The runs below search 13 crystals of three elements for one whose maximum zone-centre phonon frequency without LO shift is 232.38 cm⁻¹, allowing 40.00 cm⁻¹ either way. Each run covers one candidate and uses rVV10 in the unnamed code. For each candidate, the volume per atom is already known from previous calculations. These values are listed below.

| candidate | volume per atom (Å³) |
|---|---|
| In2Ge2S5 (P-3m1) | 22.76 |
| In2SiS3 (P-1) | 26.18 |
| HfSnS4 (P2/m) | 23.35 |
| AlPbTe3 (P-31m) | 33.01 |
| Ga2Ge2Te5 (P-3m1) | 28.56 |
| InBN2 (Pmma) | 13.17 |
| MnBN2 (P-6m2) | 12.66 |
| MgSnS2 (P4/nmm) | 26.78 |
| CdSnS2 (P-6m2) | 31.22 |
| Tl4BiSb3 (I4/mmm) | 31.51 |
| C4S3Br4 (P-1) | 22.34 |
| PaBr3O (C2/m) | 29.03 |
| SbAsTe3 (C2/m) | 32.04 |

Within crystals of three elements, previous results show an opposite trend between the two properties: as the volume per atom increases, the maximum zone-centre phonon frequency without LO shift mostly decreases. The next candidate is chosen with this in mind.

The first candidate is C4S3Br4, and its maximum zone-centre phonon frequency without LO shift comes out as 1359.67 cm⁻¹.

That is above the target. The next candidate therefore has a larger volume per atom: AlPbTe3, at 33.01 Å³, which gives 223.12 cm⁻¹.

This crystal fits the search, and no further candidates are needed.